Among 12 crystals of space group C2/m, one with a Fermi velocity of 2.379 ×10⁵ m/s, within 0.300 ×10⁵ m/s, is sought. Calculations use PBEsol in SIESTA 5.4.2, one candidate per run. The volume per atom of each candidate is known from earlier calculations and is listed below.

```
candidate  volume per atom (Å³)
Fe2PdPt                  13.418
Ta2Cl                    17.292
GaPb                     24.605
MgPb                     25.897
BaSb2                    35.481
AlGa                     16.750
CoCu                     10.861
CuRu                     12.575
Ta2I                     20.851
NiCu                     10.762
Co2PdPt                  12.924
Mn2PdPt                  14.469
```

Earlier results for crystals of space group C2/m show that those with a larger volume per atom mostly have a higher Fermi velocity. This guides the choice of the next candidate. The search starts with CuRu: Fermi velocity is 3.403 ×10⁵ m/s. To bring the value down, NiCu (volume per atom 10.762 Å³, so smaller) is tried: 2.355 ×10⁵ m/s. The result lies within the tolerance, so the search stops at this crystal.